For BN (R3m), we look for the biaxial strain in the (0001) plane at which the band gap equals 5.30 eV within a tolerance of 0.01 eV. The answer is found by running HSE06 calculations in Quantum ESPRESSO at several settings. The geometries come from an earlier relaxation with r2SCAN+rVV10 and were kept as they were for the present calculations. Because runs are possible only at -1, 0, +1 and +2 %, any setting outside this list lies beyond what the data set can address.

At -1 %, the starting point, the calculation yields 5.42 eV. The search began at one end of the settings, where the result turned out too high. Only one direction was left open after that, and the following run, at +1 %, gave 5.30 eV. This is within the tolerance of the target, so the search ended here after two runs.